**Search over pressure for a target minimum direct gap in BaSrPt2O6 (P-6m2)**

Sought here is the pressure that gives BaSrPt2O6 (P-6m2) a minimum direct gap of 2.343 eV within 0.005 eV. The values come from r2SCAN in VASP. Runs are possible only at 0, 2.5, 5 and 7.5 GPa.

At 0 GPa, the first run gives 2.305 eV. A first run at the outermost setting fell short, giving a value that was too low. Settings on the opposite side are all that remain. At 5 GPa, the result is 2.371 eV.

Drawing a straight line through the last two points puts the target near 2.9 GPa, so 2.5 GPa comes next and gives 2.340 eV. Target reached: 2.5 GPa gives 2.340 eV, close enough to 2.343 eV, after three runs in all.